Here the task is to tune the thickness of a hydrogen-capped film with (100) faces until the ionisation energy of SiSn (Pmma) is 4.60 eV, within 0.02 eV. The runs are done with PBE in GPAW 26.7.0. You can only run the calculation at the following settings: 4.2, 6.3, 8.4 and 10.5 Å.

Our first run is at 6.3 Å. The result is 4.71 eV. We are above the target. To find out which direction helps, we run at 4.2 Å as well, which gives 4.98 eV. Going this way made things worse. On the other side, at 8.4 Å, the result is 4.59 eV. We are within the tolerance now, so the search stops here after three runs.